## Searching crystals that contain oxygen for a given effective electron mass

Among 8 crystals that contain oxygen, one is wanted with an effective electron mass of 0.225 mₑ, give or take 0.007 mₑ. The effective electron mass comes from PBEsol+D3(BJ) calculations in VASP 6.6.1, run for one candidate at a time. All calculations start from structures that had already been relaxed with r2SCAN.

The band gap of each candidate comes from earlier calculations and is collected in the following table.

<table>
<tr><th>candidate</th><th>band gap (eV)</th></tr>
<tr><td>BaCaSn2O6 (P4/mmm)</td><td>1.2</td></tr>
<tr><td>CaMg2ZnCd2O6 (Cm)</td><td>1.2</td></tr>
<tr><td>BaSn2PbO6 (P4/mmm)</td><td>1.1</td></tr>
<tr><td>Sr2SiGeO6 (Fm-3m)</td><td>1.3</td></tr>
<tr><td>Al3InO6 (R-3)</td><td>3.8</td></tr>
<tr><td>CsRbBr2O6 (R3m)</td><td>4.0</td></tr>
<tr><td>CaMgCdO3 (C2/m)</td><td>1.7</td></tr>
<tr><td>MgZnCdO3 (Cm)</td><td>0.9</td></tr>
</table>

For crystals that contain oxygen, earlier results point to a simple pattern: the band gap and the effective electron mass tend to rise together. A larger band gap mostly means a larger effective electron mass, and the choice follows from that.

1. Starting with CsRbBr2O6, the calculation gives 0.866 mₑ.
2. Too high. Moving to a smaller band gap, the next choice is MgZnCdO3 (0.9 eV), which yields 0.191 mₑ.
3. The last two results, joined by a straight line, suggest a band gap of about 1.1 eV. Next is therefore BaSn2PbO6, at 1.1 eV, the nearest remaining candidate, giving 0.225 mₑ.

The result falls within the tolerance, so this crystal is the answer and no more candidates need checking.